**Screening crystals that contain tin for a given band gap**

This section identifies which of 10 crystals that contain tin reaches a band gap of 3.13 eV to within 0.10 eV. Each candidate is calculated in turn with PBEsol in CP2K. Prior to these calculations, the structures were relaxed with r2SCAN.

The table below gives the known mean atomic mass for every candidate.

```
candidate          mean atomic mass (u)
Ti6AlSn (P-3m1)                   54.11
Cu2SnS3 (Imm2)                    57.00
ZnIn2SnN4 (Pm)                    58.72
Sr2TiSnO6 (Fm-3m)                 43.78
Mg4HfSnO8 (P2/m)                  37.32
Si4GeSnO12 (C2)                   27.54
Ti3Sn (P6_3/mmc)                  65.58
Y2Pt2GeSn (P-4m2)                126.55
BaHf2SnO6 (Pmm2)                  70.90
Al2SnPbO6 (I-42m)                 47.59
```

Among crystals that contain tin, a higher mean atomic mass mostly goes with a smaller band gap, according to earlier results. The search uses this trend. Cu2SnS3 is calculated first and gives a band gap of 0.00 eV. Being below the target, the result calls for a lower mean atomic mass. The next candidate, Si4GeSnO12 at 27.54 u, gives 3.93 eV. A straight line through the last two results puts the target at a mean atomic mass of about 33.54 u. Of the remaining candidates, Mg4HfSnO8 comes nearest (37.32 u), and it gives 3.54 eV. Linear estimation from the last two results points to a mean atomic mass of about 47.60 u. We take Al2SnPbO6, whose mean atomic mass of 47.59 u is the closest available, and obtain 0.28 eV. The linear estimate from the last two results places the target near a mean atomic mass of 38.61 u. The closest remaining candidate is Sr2TiSnO6, at 43.78 u, which yields 3.11 eV. This matches the target of 3.13 eV, so the search ends with this crystal.